Matching of a target mean nearest-neighbour distance within a set of crystals that contain oxygen

Which of 10 crystals that contain oxygen has a mean nearest-neighbour distance of 2.16 Å, to within 0.02 Å, is determined by calculating one candidate after another with MACE-MPA-0 in MACE. The following table gives the known mean atomic mass of each candidate.

<table>
<tr><th>candidate</th><th>structure</th><th>mean atomic mass (u)</th></tr>
<tr><td>Y7ScO12</td><td>Pm</td><td>42.96</td></tr>
<tr><td>AlHO2</td><td>Pmn2_1</td><td>15.00</td></tr>
<tr><td>BaSrRuPbO6</td><td>I-4</td><td>62.92</td></tr>
<tr><td>Cs2Al2As2O7</td><td>Imm2</td><td>44.74</td></tr>
<tr><td>Hf2TaAlO8</td><td>I-4</td><td>57.74</td></tr>
<tr><td>Sr3MgPtO6</td><td>R-3c</td><td>52.57</td></tr>
<tr><td>SrPbO3</td><td>cubic perovskite</td><td>68.56</td></tr>
<tr><td>SiO2</td><td>I4_1/amd</td><td>20.03</td></tr>
<tr><td>Ba2LaPO6</td><td>Fm-3m</td><td>54.05</td></tr>
<tr><td>HfSiSn2O8</td><td>P-1</td><td>47.67</td></tr>
</table>

Candidates were chosen with reference to earlier results for crystals that contain oxygen, which show that a higher mean atomic mass mostly goes with a larger mean nearest-neighbour distance.

Starting with Hf2TaAlO8, a value of 1.91 Å is obtained.

This result is too low, so a crystal with a higher mean atomic mass is taken next: SrPbO3, with a mean atomic mass of 68.56 u. It gives 2.32 Å.

Based on a straight line through the last two values, the target lies at a mean atomic mass of approximately 64.34 u. The closest candidate not yet calculated is BaSrRuPbO6, at 62.92 u, and its result is 2.16 Å.

This is within the tolerance of the target, 2.16 Å, and this crystal is therefore identified as the one sought. The search ended after three runs.